### Search over share of Mo replaced by Ta for a target lattice parameter b in WMo3 (Immm)

Using EAM in LAMMPS, we searched for the share of Mo replaced by Ta that brings the lattice parameter b of WMo3 (Immm) to 4.479 Å, with a tolerance of 0.001 Å. The set of settings we were able to run comprises 0, 3.7, 6.67 and 16.67 % and nothing else.

We began at 16.67 % and obtained 4.493 Å. Since the first result was too high and had come from a setting at the edge of the range, every remaining candidate lay on a single side of it. The search moved to 3.7 %, and this run gave 4.474 Å.

Drawing a straight line through the two most recent results puts the target near 7.1 %. We therefore chose 6.67 %, which is as close as the settings allow, and found 4.478 Å. The result matches the target of 4.479 Å within the tolerance, and with three runs made the search was finished.